For Ti3CrCN3 (Cm), the pressure is sought at which the change in volume per atom equals −0.98 % to within 0.07 %. The calculations use PBEsol in the unnamed plane-wave code. Calculations are possible at 1.5, 3, 4.5 and 6 GPa and at no other settings.

The first run, at 1.5 GPa, gives −0.51 %. The first value, obtained at the extreme setting, exceeds the target. Only one side is left open, and the next run, with 4.5 GPa, gives −1.49 %.

The last two runs, joined by a straight line, point to about 2.9 GPa. At 3 GPa, the nearest setting available, the result is −1.01 %. This is within the tolerance, and the search ends here.